Task: find the strain along [11-20] under uniaxial stress that gave PdTe2 (CdI2 type) a volume per atom of 25.286 Å³, to within 0.010 Å³. The calculations were done with PBE in VASP. Only -4.5, -3, -1.5 and 0 % were open to calculation, so the answer had to be chosen from among these values.

Starting at −1.5 %, we found 25.179 Å³.
Given a value that was too low, and given that stretching a crystal usually gives it more volume, the search moved to 0 %. The calculation returned 25.284 Å³.
The result was close enough to 25.286 Å³, within the tolerance, and the search stopped here.